Our target is a band gap of 0.868 eV for Cu2S (P4_32_12), within 0.010 eV, and the setting to vary is the thickness of a film with (001) faces. Each run is a PBEsol+D3(BJ) calculation in VASP 6.6.1. The structures used here come from an earlier relaxation with r2SCAN, a different method from the one used for the values. The choice is limited, as the calculations can be carried out only at 5.2, 7.8, 10.4 and 13 Å.

A first calculation at 5.2 Å comes out at 1.171 eV. The search began at an extreme setting, and the result came out too high. That leaves settings on one side only. Trying 7.8 Å next gives 1.005 eV. The change was in the right direction, though too small. Pushing on to 13 Å gives 0.875 eV. This falls within the tolerance of the target, and the search ends after three runs.